The aim is to find the biaxial strain in the (001) plane at which the volume per atom of Zr3TiO8 (I-42m) reaches 11.193 Å³, within 0.020 Å³. Calculations with PBE in the unnamed plane-wave code are used to answer this. At settings other than -1.5, -0.75, 0, +0.75 and +1.5 %, no runs could be done.

Starting at 0 % gives a value of 11.312 Å³.

Up to this point the value was too high. It is known that stretching a crystal usually gives it more volume, so the search moved to −1.5 % and obtained 11.087 Å³.

The last two runs give a linear estimate of about −0.79 %. The nearest setting to this is −0.75 %, where the result is 11.198 Å³.

This is within the tolerance, so the search ended after three runs.